# The biaxial strain in the (001) plane at which GeO2 (rutile) has the wanted minimum direct gap

I looked for the biaxial strain in the (001) plane at which the minimum direct gap of GeO2 (rutile) hits 2.47 eV (tolerance 0.02 eV), using LAK in VASP. Runs are only available at -3, -2, -1 and 0 %.

At 0 % the result is 2.37 eV. The value from the first run, at the edge of the available settings, is too low. That leaves one direction only, and −1 % gives 2.48 eV. This is within the tolerance, and the search is done.